The aim here is to find the strain along [11-20] under uniaxial stress at which Te (P3_121) has a transverse strain of 0.384 %, to within 0.040 %, using PBE+D3(BJ) in VASP. Runs can be carried out at -1.5, -0.75, +0.75 and +1.5 % but not in between or beyond these settings.

At -0.75 %, the starting point, the result is 0.208 %.

It is well established that a crystal that is stretched in one direction usually shrinks across it. With the current value too low, the sensible next choice is -1.5 %, and it yields 0.409 %.

Since this lies within the tolerance, no further runs are needed.